For PtBi (NiAs type), the mean nearest-neighbour distance is to be brought to 2.7913 Å, within 0.0020 Å, by choice of pressure. Each run is a calculation with PBEsol in VASP. Only the following settings are available for calculation: 0, 1.5, 3 and 4.5 GPa.

The first run, at 0 GPa, gives 2.8058 Å. The last result is too high, and pressure usually brings the atoms closer together. Accordingly, 3 GPa is tried next. It yields 2.7871 Å. The target is enclosed by the runs at 0 GPa and 3 GPa. At 1.5 GPa, between them, the value is 2.7961 Å. Result: no setting is within the tolerance. The target 2.7913 Å is bracketed by the neighbours 1.5 GPa and 3 GPa, but both miss it. Closest: 3 GPa, with 2.7871 Å. Linear estimate for the target: about 2.3 GPa.

The complete sequence of runs is given in the following table.

| pressure (GPa) | mean nearest-neighbour distance (Å) |
|---|---|
| 0 | 2.8058 |
| 3 | 2.7871 |
| 1.5 | 2.7961 |